At what biaxial strain in the (100) plane does the effective electron mass of YScSi2O7 (C2) reach 1.84 mₑ, to within 0.01 mₑ? Calculations with PBEsol in GPAW 26.7.0 answer the question. Only certain settings are open to the calculations here, namely -0.8, 0, +0.8 and +1.6 %.

The first run, at 0 %, gives 1.88 mₑ. Too high, then. Since one result says nothing about the direction of change, a further run follows at +1.6 %, producing 1.99 mₑ. Drawing a straight line through the two most recent results puts the target near −0.58 %. We run at −0.8 %, the closest setting on offer, and get 1.84 mₑ. That lies within the tolerance, and no further runs are needed.